Calculations with PBEsol, performed in VASP 6.6.1, are used to determine the pressure at which WS3 (P4/ncc) attains a band gap of 0.7 eV, within 0.1 eV. Results may be obtained at 0, 1.5, 3 and 6 GPa, but not at intermediate or other settings.

A first calculation at 0 GPa gives a value of 0.9 eV.

At the limit of the range the value obtained was higher than required. The search therefore moves inward to 1.5 GPa, for which the calculation gives 0.7 eV. This result lies within the tolerance, and the search ended.